Among 9 crystals of space group P4/mmm, we looked for a maximum zone-centre phonon frequency without LO shift of 356.4 cm⁻¹, within 8.0 cm⁻¹. The maximum zone-centre phonon frequency without LO shift was computed with PET-OMat-S in UPET 0.3.1 for one candidate at a time. The candidates and their mean nearest-neighbour distance, taken from earlier calculations, are given below.

| candidate | mean nearest-neighbour distance (Å) |
|---|---|
| Al5PtW2 | 2.727 |
| ZnSnSeS | 2.779 |
| Ta2VMoSi8 | 2.602 |
| HfAlPd6 | 2.766 |
| MgCuPI | 2.727 |
| MnPt | 2.718 |
| CdSnTeS | 2.886 |
| Mg4PbSb2P2 | 2.707 |
| CaHgSn2 | 3.324 |

We guided the choice by a trend seen in earlier results for crystals of space group P4/mmm. Those with a larger mean nearest-neighbour distance mostly show a lower maximum zone-centre phonon frequency without LO shift. The first calculation, for MgCuPI, gives 275.2 cm⁻¹. The value is too low. The next candidate, Ta2VMoSi8, has a smaller mean nearest-neighbour distance of 2.602 Å and gives 395.0 cm⁻¹. A linear estimate places the target near a mean nearest-neighbour distance of 2.642 Å. The closest remaining candidate is Mg4PbSb2P2, with 2.707 Å, which gives 356.4 cm⁻¹. The result lies within the tolerance. This crystal is the one sought for a target of 356.4 cm⁻¹, found after three runs.